The goal is an effective electron mass of 0.305 mₑ for Ge3SnO8 (C2/m), within 0.010 mₑ. We look for the share of Ge replaced by Si that gives it. The runs use r2SCAN in GPAW 26.7.0. There are runs at 0, 33.3, 66.7 and 100 %. Those are the only settings we can use.

The first run is at 0 %. It gives 0.234 mₑ.

At the extreme setting used first, the computed value is too low. The remaining settings lie on a single side, and 66.7 % is taken next. It gives 0.344 mₑ.

Use the last two points for a linear estimate. That gives about 43 %. The available setting nearest to it is 33.3 %, with 0.283 mₑ.

So no available setting meets the target of 0.305 mₑ. The neighbours 33.3 % and 66.7 % bracket it. Both results miss the tolerance. The nearer one is 33.3 %, giving 0.283 mₑ. A linear estimate puts the target at about 45 %.